### Finding the strain along [010] under uniaxial stress that gives SiO2 (Cc) the volume per atom we want

This example shows how to search for the strain along [010] under uniaxial stress that brings the volume per atom of SiO2 (Cc) to 16.24 Å³, within 0.02 Å³. Each run is a PBE calculation in VASP. You cannot pick any setting you like, though. A run can be carried out at 0, +1, +2 and +3 % only.

Starting at 0 %, we obtain 15.81 Å³. So far the value is too low. Since stretching a crystal usually gives it more volume, the next setting to try is +1 %, which gives 15.97 Å³. Fitting a straight line to the last two runs puts the target at about +2.7 %. Running at the nearest available setting, +3 %, we obtain 16.25 Å³. This is within the tolerance, so the search ends here.

Here, in order, is the full list of runs that we have just worked through.

```
strain (%)  volume per atom (Å³)
0                          15.81
1                          15.97
3                          16.25
```